The aim is to find, among 12 films that contain aluminium, one with an electron affinity of 4.24 eV (tolerance 0.06 eV). Candidates are calculated one by one using PBE0@PBE in GPAW. The calculations use structures previously relaxed with a different method, PBE.

Values of band gap from earlier calculations are listed for every candidate below.

| candidate | crystal structure | film | band gap (eV) |
|---|---|---|---|
| TaAlO4(110) | C2/m | 10.9 Å | 6.391 |
| AlGa4P5(100) | Imm2 | 5.8 Å | 1.802 |
| Al5GaN6(10-10) | P31m | 4.7 Å | 3.837 |
| Al5Sb2As3(110) | – | 10 Å, Sb at the surface | 1.469 |
| InAlSb2(11-20) | R3m | 9.1 Å | 1.984 |
| AlInAs2(11-20) | R3m | 6.3 Å | 1.663 |
| GaAlAs2(100) | C2 | 20.3 Å | 2.263 |
| YAl2InN4(11-20) | P3m1 | 5.1 Å | 2.505 |
| AlIn2AsP2(11-20) | P3m1 | 6.2 Å | 1.919 |
| AlGa2P2N(010) | Cm | 5.5 Å | 2.324 |
| Al2GaSb3(11-20) | P3m1 | 4.4 Å | 2.560 |
| Al2GaInN4(010) | Cm | 8.1 Å | 3.221 |

Earlier work on films that contain aluminium suggests that their band gaps and electron affinities mostly move in opposite directions, a larger band gap going with a smaller electron affinity. That guided the selection here.

First candidate: AlIn2AsP2(11-20), 4.14 eV. To bring the value up, a candidate with a smaller band gap is needed. AlInAs2(11-20), whose band gap is 1.663 eV, gives 4.20 eV. That matches 4.24 eV closely enough, so the search stops after two runs.